At which strain along [001] under uniaxial stress does the volume per atom of AlGa2P3 (Cc) come to 20.995 Å³, within 0.008 Å³? This is determined here with SevenNet-0 calculations carried out in SevenNet 0.13.0. For this question, the available settings are 0, +0.75, +1.5 and +2.25 %. Runs at any setting in between cannot be made.

The search begins at 0 %, where the result is 20.881 Å³. So far the value is too low. Since stretching a crystal usually gives it more volume, the next setting should lie on the side that corrects this, and +0.75 % was chosen. It gave 20.937 Å³. Drawing a straight line through the last two runs places the target near +1.53 %. The closest setting that can be used is +1.5 %, and there the result is 20.991 Å³. This is close enough to the target to end the search, which took three runs in total.

The following table gathers the runs described above and gives them in the order in which they were done.

```
strain (%)	volume per atom (Å³)
0	20.881
0.75	20.937
1.5	20.991
```